Which of 11 crystals that contain zirconium has a volume per atom of 12.0 Å³, within 0.3 Å³? To find out, we calculate the volume per atom with PBE in VASP, one candidate at a time. The mean atomic mass of every candidate is already known:

<table>
<tr><th>candidate</th><th>structure</th><th>mean atomic mass (u)</th></tr>
<tr><td>BaSrZrHfO6</td><td>P4mm</td><td>59.1</td></tr>
<tr><td>Zr6Fe16Si6Ge</td><td>Fm-3m</td><td>58.0</td></tr>
<tr><td>ZrHfSiGe</td><td>Pmm2</td><td>92.6</td></tr>
<tr><td>ZrSi4GeN8</td><td>Pm</td><td>27.7</td></tr>
<tr><td>ZrNbNi2Ge2</td><td>Pm</td><td>74.5</td></tr>
<tr><td>ZrCu2Hg</td><td>Heusler</td><td>104.7</td></tr>
<tr><td>Ba2ZrNbO6</td><td>Fm-3m</td><td>55.5</td></tr>
<tr><td>Zr2HfN3</td><td>Immm</td><td>67.2</td></tr>
<tr><td>Zr6Al16Fe7</td><td>Fm-3m</td><td>47.2</td></tr>
<tr><td>Mg2ZrHfO6</td><td>I4/m</td><td>41.4</td></tr>
<tr><td>ZrW2</td><td>cubic Laves</td><td>153.0</td></tr>
</table>

Among crystals that contain zirconium, a higher mean atomic mass has mostly gone together with a larger volume per atom in earlier results. That helps decide which candidate to try.

1. The search begins with BaSrZrHfO6, giving 14.7 Å³.
2. The result is above the target, so we turn to a crystal with a lower mean atomic mass, namely Mg2ZrHfO6 (41.4 u), which gives 12.5 Å³.
3. The linear estimate from the last two results is a mean atomic mass of about 37.4 u. That makes ZrSi4GeN8, with 27.7 u, the nearest remaining match, and it gives 12.0 Å³.

That matches the target of 12.0 Å³, so this crystal is the one the search was after.